The goal is the biaxial strain in the (100) plane that brings the density of NiPt2IrSi4 (Pm) to 11.05 g/cm³, within 0.04 g/cm³. We calculate with PET-OMat-S in UPET 0.3.1. The data set contains runs at -3, -1.5, 0, +1.5 and +3 % only.

At 0 %, the first calculation yields 10.87 g/cm³. The current value is too low, and stretching a crystal usually lowers its density. The search therefore continues with -1.5 %, where it finds 11.07 g/cm³. That matches the target of 11.05 g/cm³ within the tolerance, and the search ends after two runs.